**Setting the band gap of TaBi2SbO8 (Cm) by variation of biaxial strain in the (010) plane**

For TaBi2SbO8 (Cm), the biaxial strain in the (010) plane was sought at which the band gap equalled 2.721 eV to within 0.008 eV. The band gap was calculated with PBE using VASP. The calculations used structures that had previously been relaxed with PBEsol. Runs were possible only at the following settings: -0.75, 0, +0.75 and +1.5 %.

A first calculation was carried out at +1.5 % and gave 2.800 eV. Because the opening run sat at an extreme of the range and its result exceeded the target, the search continued from the one side left open. Setting 0 % was tried next and yielded 2.705 eV. The results at 0 % and +1.5 % bracketed the target. A run at +0.75 %, which lay between them, gave 2.743 eV. Between the neighbouring settings 0 % and +0.75 % the value passed the target of 2.721 eV, yet both results remained outside the tolerance. Setting 0 % gave the closest value, 2.705 eV, and a straight line through the two results reached the target near +0.32 %.